### A screen of crystals of two elements for a desired density

Which of 10 crystals of two elements reaches a density of 6.66 g/cm³, within 0.10 g/cm³? To answer this, the density is calculated with r2SCAN+rVV10 in the unnamed code, one candidate after another.

The table below lists the candidates together with their mean atomic mass, which is already known.

<table>
<tr><th>candidate</th><th>structure</th><th>mean atomic mass (u)</th></tr>
<tr><td>Al2O3</td><td>R-3</td><td>20.39</td></tr>
<tr><td>Te2C</td><td>Pa-3</td><td>89.07</td></tr>
<tr><td>SnS2</td><td>CdI2 type</td><td>60.94</td></tr>
<tr><td>TiS3</td><td>P2_1/m</td><td>36.01</td></tr>
<tr><td>Sc2Se3</td><td>Pnma</td><td>65.37</td></tr>
<tr><td>Al5Co</td><td>I4/mcm</td><td>32.31</td></tr>
<tr><td>NiCl2</td><td>R-3m</td><td>43.20</td></tr>
<tr><td>CdTe</td><td>rock salt</td><td>120.00</td></tr>
<tr><td>MgCl2</td><td>R-3m</td><td>31.74</td></tr>
<tr><td>MoO3</td><td>P6/mmm</td><td>35.99</td></tr>
</table>

Earlier results for crystals of two elements show that those with a higher mean atomic mass mostly have a higher density, and this trend guides the choice of candidates.

The first crystal calculated is TiS3, which gives 3.22 g/cm³. Because the value is below the target, CdTe is tried next, since its mean atomic mass of 120.00 u is higher. It returns 7.22 g/cm³. The result lies above the target, so the next candidate should have a lower mean atomic mass. This is Te2C, whose mean atomic mass is 89.07 u, and it yields 4.19 g/cm³. After three runs, the search ends without a match. Taken together with the rule that guided the selection, the results so far place the wanted crystal at a mean atomic mass between 89.07 u and 120.00 u, yet none of the candidates still untried falls within that interval. The closest result obtained was that of CdTe, at 7.22 g/cm³.